## Selecting from crystals of space group P-6m2 by Young's modulus

The task is to find which of 17 crystals of space group P-6m2 has a Young's modulus of 412.8 GPa, within 20.0 GPa. The Young's modulus is calculated for one candidate at a time, with PET-OMat-S in UPET.

The following table gives the volume per atom of each candidate. The values come from earlier calculations.

```
candidate	volume per atom (Å³)
CdNi2Cu2Ge	13.4
Ta6VSiC4	13.1
NiPd2PtGe2	14.8
Ti6CrGeC4	12.2
In2CoNiCu2	14.6
LiLaAg	24.8
TiNb2CN2	10.9
TaNi6Si3Ge3	12.7
TiNbInC	15.6
Ti3SeS2	15.7
RhRu9	13.8
Ag2AuPd	17.2
NbCrC2	10.0
VCo2MoSb4	18.5
Ti6SeS5	15.2
Zr2NCl	15.4
Mg7Cd	22.3
```

For crystals of space group P-6m2, earlier results link volume per atom and Young's modulus. A higher value of one mostly comes with a lower value of the other. The choice of candidates follows this. The first run is for VCo2MoSb4. It gives 148.9 GPa. This result is too low. A crystal with a smaller volume per atom is therefore next. This is TiNb2CN2, with a volume per atom of 10.9 Å³. It gives 410.0 GPa. The result for TiNb2CN2 is 410.0 GPa. This meets the target.